Crystals of three elements: search by maximum zone-centre phonon frequency without LO shift

Among 13 crystals of three elements, we look for a maximum zone-centre phonon frequency without LO shift of 543.1 cm⁻¹, within 20.0 cm⁻¹. One candidate at a time, PBEsol calculations in SIESTA give the maximum zone-centre phonon frequency without LO shift. The table lists the mean atomic mass of each candidate, which is already known.

```
candidate  structure  mean atomic mass (u)
ScPS4            I-4                  34.0
MgGeN2          R-3m                  31.2
BaSrAl8         Cmmm                  44.1
TiTaRu2       P4/mmm                 107.7
MgSiO3           R-3                  20.1
NiCuSn        I4/mmm                  80.3
LiGaTe2         R-3m                  83.0
TiNbAl2       I4/mmm                  48.7
Ga2CO          P-6m2                  41.9
TaAl2Pt       I4/mmm                 107.5
Ni2CuSn        F-43m                  74.9
LaLuO3          P3m1                  72.4
KICl2           R-3m                  59.2
```

We choose candidates using a trend from earlier results for crystals of three elements: where the mean atomic mass is higher, the maximum zone-centre phonon frequency without LO shift is mostly lower.

We start with Ga2CO, which gives 517.5 cm⁻¹.

The result is too low. Next comes ScPS4, whose mean atomic mass is lower at 34.0 u, and it yields 539.8 cm⁻¹.

The search therefore ends with this crystal as the one we are looking for.